**Finding the biaxial strain in the (010) plane that gives WMo3Se8 (Pmm2) the volume per atom we want**

Our goal here is a volume per atom of 20.163 Å³ for WMo3Se8 (Pmm2), within 0.050 Å³. We vary the biaxial strain in the (010) plane and calculate each setting with PBE+D3(BJ) in GPAW. The runs are limited to -1.5, -0.75, 0, +0.75 and +1.5 %, and nothing in between.

The first run, at 0 %, gives 19.715 Å³.
Right now we are too low. Here the physics helps: stretching a crystal usually gives it more volume. That points us to +1.5 %, which gives 20.192 Å³.
We now hit 20.163 Å³ within the tolerance, which finishes the search after two runs.
Reading between the runs, we'd reach exactly 20.163 Å³ at about +1.409 %.